The strain along [100] under uniaxial stress that gives Sn4PbSe5 (I4/mmm) a chosen density

The question here is at which strain along [100] under uniaxial stress the density of Sn4PbSe5 (I4/mmm) reaches 6.710 g/cm³, within 0.004 g/cm³. It is answered with PET-OMAD-S calculations in UPET 0.3.1. For this question the available runs cover -2.4, -1.2, 0, +1.2 and +2.4 % only.

Starting at 0 %, the calculation gives 6.693 g/cm³. So far the result is too low. It is known that stretching a crystal usually lowers its density, so -2.4 % is the natural next step, and it gives 6.734 g/cm³. A linear estimate from the last two results puts the target near -1.0 %, so the next run is at -1.2 %, the closest setting available, and gives 6.711 g/cm³. The value is close enough to the target of 6.710 g/cm³, which ends the search after three runs.